Screening of crystals that contain tin for mean nearest-neighbour distance

The search seeks, among 12 crystals that contain tin, one with a mean nearest-neighbour distance of 3.036 Å to within 0.040 Å, calculating each candidate in turn with PBEsol in the unnamed code.

The candidates, with their known mean atomic mass:

```
candidate    structure  mean atomic mass (u)
SnPb3Te2Se2         Pm                144.18
ZnAu2SnSe3S         Cm                105.88
Si5Ge2Sn            Cm                 50.55
SiGeSn2O8         C2/m                 38.84
Ti6GaSn          P-6m2                 59.45
AgPdSn2          P-3m1                112.93
BeSnPb2Te4        P2/m                131.57
KLaSn2O6         Fm-3m                 51.14
SiGe2SnO8         Cmmm                 35.00
TiSn3O8           P3m1                 44.33
Ba3Ti2SnO9        Cmm2                 51.36
Cu4AgSn          F-43m                 80.13
```

Candidates are selected according to a trend among crystals that contain tin: earlier results show that a higher mean atomic mass mostly goes with a larger mean nearest-neighbour distance.

The first calculation, of SiGeSn2O8, yields 1.875 Å. Too low, so the search turns to a higher mean atomic mass, choosing SnPb3Te2Se2 (144.18 u), which gives 3.014 Å. The search ends here, as this crystal fulfils the requirement.